Finding the strain along [010] under uniaxial stress that gives FeCoNiPd (Pmmm) a chosen mean nearest-neighbour distance

Using SevenNet-l3i5 in SevenNet, we vary the strain along [010] under uniaxial stress for FeCoNiPd (Pmmm) until its mean nearest-neighbour distance comes to 2.544 Å, within 0.002 Å. Runs are possible only at the following settings: -3, -1.5, 0, +1.5 and +3 %.

The search begins with a run at 0 %, which gives 2.554 Å. Because stretching a crystal usually moves its atoms apart, a value that is too high calls for -3 % next. This run gives 2.537 Å. A straight line through the last two runs reaches the target at about -1.8 %. The nearest available setting is -1.5 %, which gives 2.545 Å. This is within the tolerance, so the search ends here.